Among 10 crystals of space group I-42m that contain oxygen, one with a density of 9.586 g/cm³, to within 0.090 g/cm³, is sought. Each candidate is calculated in turn with PBEsol in VASP.

The candidates and their known mean atomic masses are:

| candidate | mean atomic mass (u) |
|---|---|
| KZr2BiO6 | 52.7 |
| Zn3CdO4 | 46.6 |
| SrTi2SnO6 | 39.8 |
| CsLaSn2O6 | 60.5 |
| ZrHfNb2O8 | 48.6 |
| ZrHf3O8 | 62.9 |
| KScRu2O6 | 38.2 |
| NaLaHf2O6 | 61.5 |
| NaGdTi2O6 | 37.2 |
| CaMgTi2O6 | 25.6 |

Earlier results for crystals of space group I-42m that contain oxygen show that those with a higher mean atomic mass mostly have a higher density. This trend guided the choice of candidates.

A first calculation for KZr2BiO6 yields 6.425 g/cm³. This is too low, so a crystal with a higher mean atomic mass is next: ZrHf3O8, at 62.9 u. It gives 9.610 g/cm³. This is the crystal that was looked for, and the search ends.